### Determination of the strain along [0001] under uniaxial stress required for a target volume per atom in Zr3CN (R-3)

For Zr3CN (R-3), the strain along [0001] under uniaxial stress required to bring the volume per atom to 15.065 Å³, within 0.010 Å³, was established by a series of PET-MAD-S 1.6 calculations with UPET. No runs are possible at settings other than -1.6, -0.8, 0, +0.8 and +1.6 %.

A value of 14.940 Å³ resulted from the initial run at 0 %.

The value obtained so far was too low. Since stretching a crystal usually gives it more volume, the search moved to +1.6 %, which gave 15.062 Å³.

The target of 15.065 Å³ is thus met within the tolerance, and the search was concluded after two runs.